We want the strain along [0001] under uniaxial stress that brings the minimum direct gap of AlIn2N3 (P3m1) to 0.23 eV, give or take 0.01 eV. Calculations with LDA, run in Quantum ESPRESSO, are used to find it. The geometries used here come from an earlier relaxation with r2SCAN. The set-up allows 0, +0.5, +1 and +1.5 % only, so any answer has to come from one of these.

The first run, at 0 %, gives 0.34 eV. As the opening run used the end-most setting and the result was too high, the search can only go one way from here. +0.5 % gave 0.30 eV. On a straight line through the last two results, the target would lie at about +1.37 %. The nearest setting to hand is +1.5 %. It gives 0.23 eV. That is within the tolerance of the target, so the search stops here after three runs.